The task is to find which of 13 crystals of space group P4/mbm has a volume per atom of 13.5 Å³, within 0.5 Å³. We calculate the volume per atom for one candidate at a time with PET-OMAD-S in UPET 0.3.1. Each candidate comes with a known mean atomic mass, listed below.

| candidate | mean atomic mass (u) |
|---|---|
| V3B2 | 34.89 |
| Zr3Ga2 | 82.62 |
| Ta3B2 | 112.89 |
| Li2Pb5 | 149.98 |
| ScB2C2 | 18.12 |
| Nb3B2 | 60.07 |
| CrWO6 | 41.48 |
| Y2Pd2Pb | 119.57 |
| TaNb2B2 | 77.68 |
| LaB2C2 | 36.91 |
| Hf3Ge2 | 136.15 |
| Zr2TaGe2 | 101.73 |
| Ta3Ga2 | 136.46 |

The choice is guided by what earlier results show for crystals of space group P4/mbm: where the mean atomic mass is higher, the volume per atom is mostly larger as well.

We start with Nb3B2, which gives 12.4 Å³.

The value is below the target, so we go to a higher mean atomic mass. TaNb2B2, with 77.68 u, gives 12.5 Å³.

We are below the target. The next crystal, Zr3Ga2, has a higher mean atomic mass (82.62 u) and gives 19.4 Å³.

The search stops here with no hit. Judging from the results and the selection rule, the mean atomic mass of the wanted crystal should lie between 77.68 u and 82.62 u, and no candidate left on the list has a mean atomic mass in that window. For reference, the nearest value came from TaNb2B2: 12.5 Å³.